Here's the question: at which thickness of a film with (100) faces does the mean nearest-neighbour distance of NiSb2 (Pnnm) reach 2.456 Å, to within 0.003 Å? We answer it with PBE calculations in VASP. Here the choice is fixed in advance: a run is possible at 5.2, 7.8, 10.4 and 13.1 Å and at no other setting.

First we try 7.8 Å, which gives 2.484 Å. Since the value is above the target and one run doesn't show the direction, we add a second run at 5.2 Å, which gives 2.454 Å. So we are within the tolerance of the target and can stop here.